Using GPAW and PBE, the ionisation energy is calculated for candidates from a set of 12 films that contain nitrogen, one at a time, until a value within 0.1 eV of 6.7 eV is found. For each candidate, the mean nearest-neighbour distance from earlier calculations is as follows.

```
candidate       crystal structure    film  mean nearest-neighbour distance (Å)
AlIn5N6(10-10)               P31m  10.5 Å                                 2.04
SiGeN2O(100)                 P2_1  14.5 Å                                 1.71
Al2PN(11-20)                  R3m   7.0 Å                                 1.98
ScAlN2(110)                P4/mmm   8.7 Å                                 2.08
InAlN2(11-20)                P3m1   6.7 Å                                 1.92
HfNF(001)                     P-1  10.6 Å                                 2.05
BN(110)               zinc blende   9.0 Å                                 1.53
AlB2N3(010)                    Cm   5.3 Å                                 1.53
ZnSiN2(11-20)                P3m1   4.6 Å                                 1.77
AlN(10-10)               wurtzite  13.5 Å                                 1.86
MgSiN2(100)                Pna2_1  13.3 Å                                 1.80
YScInN3(010)                 Imm2   9.5 Å                                 2.27
```

Among films that contain nitrogen, a larger mean nearest-neighbour distance has mostly gone with a lower ionisation energy in earlier results. The next candidate is chosen on this basis.

Run 1, ZnSiN2(11-20): 5.6 eV. The value is too low. BN(110), with its smaller mean nearest-neighbour distance of 1.53 Å, is calculated next and yields 6.7 eV. The result agrees with the target of 6.7 eV within the tolerance. This crystal is therefore the one sought, found after two runs.